Our question concerns GaInN2 (P3m1): which strain along [1-100] under uniaxial stress yields a mean nearest-neighbour distance of 2.0095 Å within 0.0007 Å? We proceed by running PET-MAD-S 1.6 calculations in UPET 0.3.1. Calculations are available only at -2.4, -1.2, 0, +1.2 and +2.4 %, so the answer has to be one of these settings.

The search opens with a run at 0 %, which gives 2.0113 Å. Because stretching a crystal usually moves its atoms apart and the current value is too high, the search moves to -2.4 %. The result there is 2.0049 Å.

A straight line through the last two runs reaches the target at about -0.7 %. The nearest available setting is -1.2 %, which gives 2.0079 Å. Here the search finds no suitable setting. 2.0095 Å falls between the results of -1.2 % and 0 %, two neighbouring settings, and both lie outside the tolerance. The closest result is that of -1.2 %, namely 2.0079 Å, and a linear interpolation suggests -0.6 %.